**Selecting among crystals of four elements by minimum direct gap**

This section identifies which of 11 crystals of four elements reaches a minimum direct gap of 0.809 eV to within 0.100 eV. Each candidate is calculated in turn with WC in GPAW 26.7.0. Earlier calculations give the volume per atom for every candidate, as listed in the following table.

| candidate | structure | volume per atom (Å³) |
|---|---|---|
| BaZrGa2O6 | P4/mmm | 11.53 |
| Ba2ZrPbO6 | Fm-3m | 15.05 |
| Sr2TiSnO6 | Fm-3m | 12.58 |
| GaInB2N4 | P-42m | 9.23 |
| Al3GaSb2As2 | P-4m2 | 25.77 |
| BeCd2HgSe4 | Pmm2 | 25.05 |
| ZnAl4CdO8 | F-43m | 10.07 |
| Li2AgPSe4 | I-42m | 22.82 |
| Zn3HgSe2S2 | P3m1 | 22.31 |
| AlInSbAs | Pmm2 | 28.32 |
| Cd2Ge2AsP3 | C2 | 22.84 |

The choice of candidates follows a trend from earlier results for crystals of four elements: a larger volume per atom mostly comes with a smaller minimum direct gap. We start with GaInB2N4, which gives 1.777 eV. Since the result exceeds the target, the next candidate has a larger volume per atom. This is Ba2ZrPbO6 (15.05 Å³), which gives 2.444 eV. The result for Ba2ZrPbO6 moved away from the target, against the rule of thumb, so the volume per atom is not the only factor. The search continues. To lower the result, we select Al3GaSb2As2, with a larger volume per atom of 25.77 Å³. Its value is 0.767 eV. With a result matching 0.809 eV, this crystal is the one sought, identified after three runs.